# Search for a given energy above the bulk among sheets that contain phosphorus

To find which of 8 sheets that contain phosphorus came to an energy above the bulk of 0.537 J/m², within 0.010 J/m², candidates were calculated singly in MACE with MACE-MPA-0+D3(BJ).

Earlier calculations had given the mean nearest-neighbour distance for each candidate, listed in the table below.

| candidate | form | mean nearest-neighbour distance (Å) |
|---|---|---|
| GeP | 2 layers | 2.36 |
| AsPO4 | 3 layers | 1.60 |
| Zn2GeP2Cl2 | 2 layers | 2.31 |
| Cd2AsPSe6 | single layer | 2.39 |
| SbPO4 | 2 layers | 1.63 |
| SiGeP2 | single layer | 2.30 |
| ZrTiP2Cl2 | 3 layers | 2.50 |
| Ge3As2P | single layer | 2.40 |

Among sheets that contain phosphorus, a larger mean nearest-neighbour distance had mostly gone with a lower energy above the bulk in earlier results. The choice was guided by this.

For the first candidate, ZrTiP2Cl2, the result was 0.329 J/m². A candidate with a smaller mean nearest-neighbour distance was needed because the result was too low. Zn2GeP2Cl2, with 2.31 Å, gave 0.371 J/m². The result was too low, so a crystal with a smaller mean nearest-neighbour distance was taken next: SbPO4, whose mean nearest-neighbour distance is 1.63 Å. It gave 0.588 J/m². A candidate with a larger mean nearest-neighbour distance was needed because the result was too high. SiGeP2, with 2.30 Å, gave 0.540 J/m². The crystal therefore met the requirement, and the search stopped here.